**Setting the lattice parameter c of GaInSb2 (R3m) by varying the share of Sb replaced by As**

Which share of Sb replaced by As gives GaInSb2 (R3m) a lattice parameter c of 7.2509 Å, within 0.0300 Å? We address this with LDA calculations in CP2K. Calculations are available only at 0, 16.7, 66.7, 83.3 and 100 %.

Our first run uses 0 % and returns 7.6928 Å. A value that is too high results from the first, extreme setting. Only the settings on one side stay in play. 66.7 % follows and gives 7.3436 Å. A linear estimate from the last two runs points to about 84 %. We run the closest available setting, 83.3 %. This yields 7.2487 Å. The target, 7.2509 Å, is thus met within the tolerance. In total the search took three runs.

The table below gives every run in chronological order.

| share replaced (%) | c (Å) |
|---|---|
| 0 | 7.6928 |
| 66.7 | 7.3436 |
| 83.3 | 7.2487 |